The aim is to find the pressure for which MgSiO3 (R-3) has a Grüneisen parameter of 1.28, with a tolerance of 0.01. Each run is a calculation with PET-OMAD-S in UPET 0.3.1. Keep in mind that runs exist for 0, 3, 6, 9 and 12 GPa only.

Starting at 12 GPa, we obtain 1.20. With the first run at the edge of the range and its value too low, there is just one direction left. We continue with 6 GPa and obtain 1.26.

A straight line through the two latest points meets the target at roughly 4.0 GPa, so the next run is at the nearest available setting, 3 GPa. It yields 1.29. With 1.29 at 3 GPa, the target of 1.28 is met, after three runs.